The question considered here is at which biaxial strain in the (0001) plane the band gap of PtS2 (CdI2 type) reaches 0.55 eV, to within 0.03 eV. It is answered by calculations with rev-vdW-DF2 in Quantum ESPRESSO 7.5. Calculations can be performed only at the following settings: -3.6, -2.4, -1.2 and 0 %.

At −1.2 %, the starting point, the result is 0.37 eV.

As the result is too low and its dependence on the setting is not yet known, a second run is carried out at −2.4 %. The value obtained is 0.56 eV. The result is thus close enough to the target, and the search is complete after two runs.